Among 8 crystals of space group R3m that contain palladium, which one has a net spin moment per atom of 0.82 μB? The tolerance is 0.02 μB. Candidates are calculated one after another with PBEsol in Quantum ESPRESSO 7.5. The table below gives the density of states near the Fermi level of each candidate, taken from earlier calculations.

| candidate | DOS within 0.2 eV of the Fermi level (states/eV per atom) |
|---|---|
| FeNi2Pd | 1.2 |
| Co2NiPd2 | 1.2 |
| FeNiPdPt | 1.0 |
| FeCo2Pd2 | 1.0 |
| Ni2PdPt | 1.5 |
| CoNi2Pd | 1.3 |
| Mn2NiPdSb2 | 0.3 |
| Mn2CdPdSb2 | 0.5 |

The choice of candidates follows a trend seen in earlier results for crystals of space group R3m that contain palladium. In these, a higher density of states near the Fermi level usually comes with a smaller net spin moment per atom.

First, Mn2CdPdSb2 is calculated. The result is 1.52 μB.

The target is lower than this result. A candidate with a higher density of states near the Fermi level is therefore chosen. CoNi2Pd, at 1.3 states/eV per atom, gives 0.83 μB.

The tolerance is met by this crystal. The search took two runs in total.